## Finding the number of layers that gives WS2 (P6_3/mmc) a wanted band gap

For WS2 (P6_3/mmc), the band gap is to be brought to 1.914 eV, within 0.040 eV, by choosing the number of layers. Calculations with PBE+D3(BJ) in VASP at different settings settle the question. Here the available settings are 1, 2, 3 and 4 layers, and results exist for no others.

The search opens with a run at 3 layers, which gives 1.149 eV. This is too low, and with a single run it is not clear which way to go, so a second run is made at 4 layers. It gives 1.059 eV. The last step went the wrong way, so the next run is at 2 layers, on the other side. It gives 1.371 eV. Since the last step helped without reaching the target, we continue in the same direction to 1 layer. The result is 1.926 eV. Since this lies within the tolerance of the target value, we stop here, having made four runs in total.